The target is a minimum direct gap of 1.07 eV ± 0.03 eV for SrTaNO2 (I4/mcm). The required biaxial strain in the (001) plane is found from PBEsol runs in VASP. Calculations are available only at -2.4, -1.2, 0, +1.2 and +2.4 %.

At 0 %, the result is 0.78 eV. This is too low, and one run does not show the direction, so a second run follows at −2.4 %. It gives 1.09 eV. The result lies within tolerance, so the search stops after two runs. Between the runs, interpolation gives about −2.25 % for exactly 1.07 eV.